### How the biaxial strain in the (001) plane controls the Debye temperature of ScAl2GaN4 (P-42m)

The task is to find the biaxial strain in the (001) plane that brings the Debye temperature of ScAl2GaN4 (P-42m) to 643.1 K, within 0.5 K. Each run is a calculation with PBEsol in Quantum ESPRESSO. Only the settings 0, +1.2, +2.4 and +3.6 % can be computed. Values between them are not available.

The first run, at +1.2 %, gives 641.9 K. This is too low. One run does not show which way to go. A second run is therefore made at +3.6 %. It gives 622.8 K. The last step went the wrong way. The next run is at 0 %, on the other side. It gives 643.1 K. With 643.1 K at 0 %, the target is met. The search is finished after three runs.